Using PBE in VASP 6.6.1, we will search for the strain along [010] under uniaxial stress at which the transverse strain of Pb8Te7Se (C2/m) comes to -0.5 %, allowing a deviation of 0.1 %. Keep in mind that runs can only be done at the following settings: -1.6, -0.8, +0.8 and +1.6 %.

At +0.8 %, the first run comes out at -0.2 %. So far the value is too high. Since a crystal that is stretched in one direction usually shrinks across it, the next setting should lie on the side this points to, so we try +1.6 %. It gives -0.5 %. We are now within the tolerance, which ends the search after two runs.